The question is which biaxial strain in the (110) plane brings the strain normal to the plane of Ru2SiGe (P4/mmm) to -2.034 %, within 0.200 %. Calculations with MACE-MPA-0 in MACE answer it. The set of possible settings is limited to -2, -1, +1 and +2 %.

Run one is at -1 %. It gives 1.136 %.
So far the result is too high. Since a crystal that is stretched in a plane usually gets thinner across it, the next setting is +1 %. It gave -1.102 %.
A straight line through the last two results points to roughly +1.8 %. The next run uses +2 %, the nearest setting. It yields -2.170 %.
This meets the target of -2.034 % within the tolerance. The search stops after three runs.